At which biaxial strain in the (001) plane does the volume per atom of In4SbAs3 (Cm) reach 32.124 Å³, within 0.060 Å³? Calculations with PET-OMat-S in UPET answer this. The choice of setting is restricted to -1, 0, +1 and +2 %.

At −1 %, the first result is 31.002 Å³. Because stretching a crystal usually gives it more volume, a value that is too low calls for a move to 0 %. That setting gives 31.372 Å³.

The last two runs, joined by a straight line, reach the target at about +2.0 %. The run at +2 %, the nearest setting, yields 32.104 Å³. The target 32.124 Å³ is met within the tolerance, which ends the search after three runs.